### Finding the strain along [100] under uniaxial stress that gives Sr2RuSnO6 (I4/m) a set density

We want the strain along [100] under uniaxial stress at which the density of Sr2RuSnO6 (I4/m) reaches 6.189 g/cm³, within 0.006 g/cm³. MACE-MPA-0 calculations in MACE answer this. Only a fixed set of settings is available: -2.4, -1.2, 0, +1.2 and +2.4 %.

At 0 % the calculation gives 6.159 g/cm³.

Our current result is too low. Because stretching a crystal usually lowers its density, we choose -2.4 % next. That run gives 6.216 g/cm³.

Fit a straight line to the last two points. It predicts the target at about -1.3 %. At -1.2 %, the nearest setting, we obtain 6.188 g/cm³.

This meets the target of 6.189 g/cm³. The search ends.